On the shear strain between [1-100] and [11-20] required for a given mean nearest-neighbour distance in Al3AsP2 (P3m1)

Using VASP 6.6.1 and PBEsol, a series of runs was performed on Al3AsP2 (P3m1) to locate the shear strain between [1-100] and [11-20] at which its mean nearest-neighbour distance equals 2.382 Å within 0.001 Å. The setting may take the values 0, +2.25, +4.5 and +6.75 % and no others.

Starting at +6.75 %, the calculation returns 2.371 Å.
With the first run at the outermost setting and its value too low, only settings on the opposite side are left to consider. The next run, at +4.5 %, gives 2.377 Å.
The last two runs, joined by a straight line, point to approximately +2.6 %. At +2.25 %, the closest available setting, the value is 2.380 Å.
A linear estimate from the last two results places the target near +0.7 %, so the next run is made at 0 %, yielding 2.382 Å.
This result is close enough to the target, within the stated tolerance, and the search ends at this point.